Among 10 crystals that contain cobalt, the search is for one with a formation energy of -0.370 eV/atom within 0.040 eV/atom, using PBE calculations in VASP, one candidate at a time.

The table below lists the mean nearest-neighbour distance for each candidate, taken from earlier calculations.

| candidate | mean nearest-neighbour distance (Å) |
|---|---|
| Fe2Co3Ni3 (Pmmm) | 2.4857 |
| Co4NiPdGe2O8 (C2/m) | 1.9310 |
| CrCoO3 (R32) | 1.9379 |
| CoCu5Sn2 (Pmm2) | 2.6088 |
| CoNiRu2Si8 (C2/m) | 2.3299 |
| CoMo2S4 (C2/m) | 2.3323 |
| Co2Ru3 (P-3m1) | 2.4099 |
| Co7Ru (Amm2) | 2.4628 |
| CoNi4Si10 (C2/m) | 2.3303 |
| Fe2Co3Cu3 (P-4m2) | 2.5054 |

Earlier results for crystals that contain cobalt show that those with a larger mean nearest-neighbour distance mostly have a higher formation energy, and this guides the choice.

First in line is Co4NiPdGe2O8, whose formation energy is -0.930 eV/atom. This is too low, so a crystal with a larger mean nearest-neighbour distance is next: CoNi4Si10, with 2.3303 Å. It gives -0.393 eV/atom. Its value matches the target of -0.370 eV/atom within the tolerance, so the search ends here.